This page records a search for the share of Te replaced by S that brings the Debye temperature of ZnHgTeSe (P3m1) to 195 K (tolerance 2 K), using PBE in the unnamed code. The only settings available for runs are 0, 33.3, 66.7 and 100 %.

Starting at 100 %, I get 198 K.

Since the starting setting was already an extreme one and the result was too high, I could only move in one direction. The next run, with 66.7 %, gives 190 K. No available setting hits the target. The results for 66.7 % and 100 % bracket 195 K, yet both miss the tolerance. I note 100 % as the closest, at 198 K, and a linear interpolation puts the target at roughly 88 %.